Adjusting biaxial strain in the (010) plane to reach a target mean nearest-neighbour distance for Ge7Sn5 (C2)

Using PBEsol in VASP 6.6.1, I search for the biaxial strain in the (010) plane that gives Ge7Sn5 (C2) a mean nearest-neighbour distance of 2.592 Å, with a tolerance of 0.001 Å. The available settings are -1.5, 0, +1.5 and +3 %. I cannot run the calculation at any other value.

I start at 0 %, which gives 2.584 Å. The value so far is too low. Since stretching a crystal usually moves its atoms apart, I moved to +1.5 %, which gave 2.592 Å. That is within the tolerance, so the search stops here.